This search asks at which biaxial strain in the (10-10) plane AlGa2SbAs2 (P3m1) reaches a mean nearest-neighbour distance of 2.5003 Å, within 0.0020 Å. UPET with PET-MAD-S 1.6 supplies the values. The available runs use 0, +1, +2 and +3 %, and nothing lies in between.

The first run, at 0 %, gives 2.4860 Å. At this point the value is too low. The next run uses +1 %, because stretching a crystal usually moves its atoms apart, and it gives 2.4990 Å. The result falls within the tolerance, which completes the search.